SrTiO3 (cubic perovskite): finding the biaxial strain in the (111) plane that gives the wanted density

Using r2SCAN in the unnamed plane-wave code, I searched for the biaxial strain in the (111) plane at which SrTiO3 (cubic perovskite) has a density of 5.44 g/cm³, to within 0.02 g/cm³. The available runs cover -4.5, -3, -1.5 and 0 % and nothing in between.

At -3 % the result is 5.32 g/cm³. With the value too low, I used what is known from physics: stretching a crystal usually lowers its density. That pointed me to -4.5 %, and the run gave 5.43 g/cm³. That is close enough, so no further runs were needed.